# Crystals that contain tin with a prescribed minimum direct gap

The question is which of 11 crystals that contain tin has a minimum direct gap of 3.012 eV, within 0.090 eV. The minimum direct gap is calculated with PBEsol in GPAW 26.7.0, one candidate at a time. Earlier calculations give the volume per atom of each candidate, as listed in the table below.

```json
[
  {"candidate": "Cs2SnPbIBr5", "structure": "Pmmm", "volume per atom (Å³)": 40.75},
  {"candidate": "SiSn5C6", "structure": "P31m", "volume per atom (Å³)": 14.79},
  {"candidate": "SiSn", "structure": "I2_12_12_1", "volume per atom (Å³)": 26.54},
  {"candidate": "Zr2SnPbO6", "structure": "P4/mmm", "volume per atom (Å³)": 14.06},
  {"candidate": "Ba2TiSnO6", "structure": "Pmm2", "volume per atom (Å³)": 13.42},
  {"candidate": "MgSnO2", "structure": "P3m1", "volume per atom (Å³)": 15.17},
  {"candidate": "Mg4TiSnO8", "structure": "F-43m", "volume per atom (Å³)": 10.93},
  {"candidate": "SnSO", "structure": "P2_13", "volume per atom (Å³)": 15.58},
  {"candidate": "MgSn2SeS2", "structure": "I4/mmm", "volume per atom (Å³)": 22.83},
  {"candidate": "BaTi2SnO6", "structure": "Fm-3m", "volume per atom (Å³)": 12.27},
  {"candidate": "Ge2SnTe3", "structure": "Cm", "volume per atom (Å³)": 27.68}
]
```

Earlier results for crystals that contain tin show that those with a larger volume per atom mostly have a smaller minimum direct gap. The choice of candidate follows this rule.

First, SnSO is calculated, giving 0.378 eV. Since the result is too low, Mg4TiSnO8 is taken next, with its smaller volume per atom of 10.93 Å³. It gives 3.000 eV. With this value inside the tolerance, the search is complete after two runs.